## Adjustment of pressure to set the lattice parameter a of TiGeO4 (P-4m2)

This section finds, by SevenNet-0 calculations in SevenNet, the pressure at which the lattice parameter a of TiGeO4 (P-4m2) comes within 0.001 Å of 3.303 Å. Calculations are available only at 0, 2, 4 and 8 GPa.

The search begins at 4 GPa with a result of 3.300 Å.
The result is too low. The next setting, 0 GPa, was taken on the side indicated by the fact that pressure usually shortens the lattice parameters. It gave 3.306 Å.
A straight line through the last two runs reaches the target at about 2.0 GPa. The nearest available setting is 2 GPa, which gives 3.303 Å.
This is within the tolerance of the target, and the search ends.